You wanted to know at which biaxial strain in the (001) plane CdSb (Pbca) has a density of 6.703 g/cm³, to within 0.010 g/cm³. I ran MACE-MPA-0+D3(BJ) in MACE 0.3.16 at several settings to find out. Only -1.5, -0.75, 0, +0.75 and +1.5 % are available as settings for these runs.

I started at 0 %, which gave 6.755 g/cm³.

With the current value too high, and given that stretching a crystal usually lowers its density, the sensible next step was +0.75 %. It produced 6.707 g/cm³. With that, the target of 6.703 g/cm³ is met within the tolerance, and the search is done.